**Tuning the mean nearest-neighbour distance of ZnSnP2 (I-42d) by biaxial strain in the (100) plane**

The aim is to find the biaxial strain in the (100) plane that brings the mean nearest-neighbour distance of ZnSnP2 (I-42d) to 2.421 Å, to within 0.001 Å. Each run is a calculation with PBEsol in VASP 6.6.1. Calculations are available only at 0, +0.8, +1.6 and +2.4 %.

The search begins at 0 %, which gives 2.401 Å.

The value found up to this point is too low. Stretching a crystal usually moves its atoms apart, so the search moves to +0.8 %, where the result is 2.408 Å.

A straight line through the last two runs reaches the target at about +2.29 %. The nearest available setting is +2.4 %, which gives 2.421 Å.

The result is within the tolerance, and with that the search is complete after three runs.